A hunt through crystals of three elements for a given band gap

There are 11 crystals of three elements to choose from. We want one with a band gap of 1.76 eV, give or take 0.10 eV. Each candidate is calculated in turn with PBE0@PBE in GPAW 26.7.0. The atom positions and cell shapes come from an earlier relaxation with LDA.

For each candidate, the table shows its known mean atomic mass.

| candidate | mean atomic mass (u) |
|---|---|
| Zn2SeS (R3m) | 60 |
| IrSbS (Pmn2_1) | 115 |
| MgGe2O4 (Imma) | 33 |
| ZnHgF4 (Cmmm) | 57 |
| Al2GaP3 (P3m1) | 36 |
| AlIn3N4 (Cm) | 53 |
| Ga3AlAs4 (Cc) | 67 |
| MgZn2S3 (Cc) | 42 |
| Ga2InN3 (P3m1) | 49 |
| Al4GaAs5 (Imm2) | 55 |
| AlGaO3 (C2/m) | 29 |

Earlier results give a useful hint, at least for crystals of three elements. The mean atomic masses and band gaps mostly move in opposite directions. So a candidate with a higher mean atomic mass likely has a smaller band gap.

The first candidate is ZnHgF4. Its band gap comes out at 4.29 eV. To bring the value down, we need a higher mean atomic mass. IrSbS has 115 u and gives 1.79 eV. This crystal is the one that was sought, and the search stops.